At which pressure does the minimum direct gap of CsLiZnF4 (P4/mmm) reach 7.71 eV, within 0.02 eV? Calculations with mBJ in VASP answer this. The crystal structures were relaxed beforehand with r2SCAN. Runs are possible at 0, 2, 4, 6 and 8 GPa and at no other setting.

The search begins with a run at 0 GPa, which gives 7.79 eV. Next comes 2 GPa, which gives 7.74 eV. It is chosen because the first run, made at the extreme setting, gave a value that was too high, so only settings on the opposite side are left to try. From a straight line through the two latest points, the target should be near 3.2 GPa. At 4 GPa, the nearest possible setting, we get 7.66 eV. The search ends without a match. The results for 2 GPa and 4 GPa, which sit next to each other among the available settings, lie on either side of 7.71 eV, and neither is within the tolerance. The best of them is 2 GPa with 7.74 eV. A straight line between them meets the target near 2.8 GPa.

The runs described so far are summarised in the following table, in the order they were made.

| pressure (GPa) | minimum direct gap (eV) |
|---|---|
| 0 | 7.79 |
| 2 | 7.74 |
| 4 | 7.66 |